Calculations with PET-OMat-S in UPET search 10 films with (111) faces that contain platinum for a surface energy of 1.85 J/m², within 0.03 J/m². One candidate is calculated at a time. The table lists the candidates with their mean nearest-neighbour distance. The values come from earlier calculations.

```
candidate,crystal structure,film,mean nearest-neighbour distance (Å)
CoPt3(111),Cu3Au type,6.6 Å,2.69
ZnPt3(111),Cu3Au type,4.5 Å,2.72
Ag3Pt(111),Cu3Au type,9.3 Å,2.84
Al2Pt(111),antifluorite,6.8 Å,2.52
VPt3(111),Cu3Au type,6.7 Å,2.72
CdPt3(111),Cu3Au type,9.2 Å,2.81
MnPt3(111),Cu3Au type,4.5 Å,2.70
Ni3Pt(111),Cu3Au type,6.3 Å,2.54
FePt3(111),Cu3Au type,8.9 Å,2.69
K2PtBr6(111),Fm-3m,18.3 Å,2.75
```

For films with (111) faces that contain platinum, earlier results link a larger mean nearest-neighbour distance with a lower surface energy in most cases. The choice of the next candidate followed this rule. The first calculation, for VPt3(111), gives 1.63 J/m². This is too low. A crystal with a smaller mean nearest-neighbour distance is next. This is CoPt3(111), with a mean nearest-neighbour distance of 2.69 Å. It gives 1.61 J/m². CoPt3(111) does not follow the rule of thumb. Its result lies further from the target. Other factors besides the mean nearest-neighbour distance play a part. The search continues. Since the value lies below the target, Ni3Pt(111) is chosen for its smaller mean nearest-neighbour distance of 2.54 Å. Its result is 1.85 J/m². This crystal is the one sought. The search needed three runs in total.